## Density of AlAgPt3O8 (R3m) as a function of biaxial strain in the (0001) plane

The biaxial strain in the (0001) plane at which AlAgPt3O8 (R3m) attains a density of 9.077 g/cm³, within 0.020 g/cm³, is sought through calculations with MACE-MPA-0+D3(BJ) in MACE 0.3.16. Values exist only at -2, -1, 0, +1 and +2 %, with no intermediate settings.

A first calculation at 0 % yields 9.156 g/cm³. The value so far is too high. Since stretching a crystal usually lowers its density, the next run uses +2 %, which gives 8.977 g/cm³.

By a straight line through the two latest runs, the target lies at about +0.9 %, so +1 % is next, giving 9.063 g/cm³. The target of 9.077 g/cm³ is thus met within the tolerance.